At which pressure does the elastic constant C12 of Os (hcp) reach 260.21 GPa, within 1.00 GPa? Calculations with PBEsol in VASP answer this. We can run at 0, 1.5, 3 and 6 GPa. No other settings are possible.

We start at 0 GPa. The result is 254.98 GPa. The first run sat at the edge of the available settings. Its value came out too low. All remaining candidates lie on one side, and 3 GPa is next. It yields 265.80 GPa.

A straight line through the two latest points suggests 1.5 GPa. Running at 1.5 GPa, as close as the settings allow, gives 260.34 GPa. The tolerance is met, so the search ends. It took three runs in total.

All runs described above are listed here in order.

\begin{tabular}{lr}
\hline
pressure (GPa) & C12 (GPa) \\
\hline
0 & 254.98 \\
3 & 265.80 \\
1.5 & 260.34 \\
\hline
\end{tabular}